## The transverse speed of sound of crystals that contain gold and a search for a chosen value

We are looking for a crystal among 10 crystals that contain gold whose transverse speed of sound is 1.17 km/s to within 0.04 km/s. The transverse speed of sound is calculated for one candidate after another, using PET-OMat-S in UPET 0.3.1. The table below lists the mean nearest-neighbour distance for each candidate, taken from earlier calculations.

| candidate | structure | mean nearest-neighbour distance (Å) |
|---|---|---|
| InCuAu2 | P4/mmm | 2.883 |
| RbAl6Au4 | P-6m2 | 2.741 |
| FeNi2Au | Pmma | 2.481 |
| CoAuSn2 | P3m1 | 2.618 |
| CuAuPt4Sn2 | Amm2 | 2.780 |
| AuSnBi | P3m1 | 2.837 |
| Cu2AuPdSn2 | I4mm | 2.694 |
| In6Ni2CuAg3Au3 | R3 | 2.709 |
| Ga8AuSb | C222 | 2.685 |
| CoNiAu2Sn4 | P2/m | 2.642 |

Our choice was guided by earlier results for crystals that contain gold, which show that those with a larger mean nearest-neighbour distance mostly have a lower transverse speed of sound.

Our first choice is RbAl6Au4, with a calculated transverse speed of sound of 2.03 km/s. We need to bring the value down, so the next crystal should have a larger mean nearest-neighbour distance. We pick InCuAu2 (2.883 Å) and get 1.19 km/s. This is the crystal we were looking for, so the search ends here after two runs.